YAgTe2 (P-42_1m): determination of the strain along [110] under uniaxial stress required for a specified mean nearest-neighbour distance

The task is to find the strain along [110] under uniaxial stress at which the mean nearest-neighbour distance of YAgTe2 (P-42_1m) reaches 2.9419 Å, to within 0.0010 Å. Calculations with MACE-MPA-0 in MACE are used to answer it. Only the settings -2, -1, 0 and +1 % are available for calculation.

The first run, at 0 %, gives 2.9372 Å. It is known that stretching a crystal usually moves its atoms apart. As the present value is too low, the next run uses +1 %, which returns 2.9420 Å. The value falls within tolerance, which concludes the search after two runs.